Setting the mean nearest-neighbour distance of V8CN (P4/mmm) by varying the pressure

The task is to find the pressure at which V8CN (P4/mmm) has a mean nearest-neighbour distance of 2.1025 Å, to within 0.0010 Å. Each run uses MACE-MPA-0 in MACE 0.3.16. Runs can only be done at 0, 3, 6 and 9 GPa. Nothing in between is available.

A first run at 0 GPa gives a value of 2.1284 Å.

So far the result is too high. It is known that pressure usually brings the atoms closer together. This points to 3 GPa as the next setting, and it gives 2.1191 Å.

A straight line through the last two runs reaches the target at about 8.4 GPa. The nearest available setting is 9 GPa, which gives 2.1018 Å.

This meets the tolerance, which ends the search after three runs.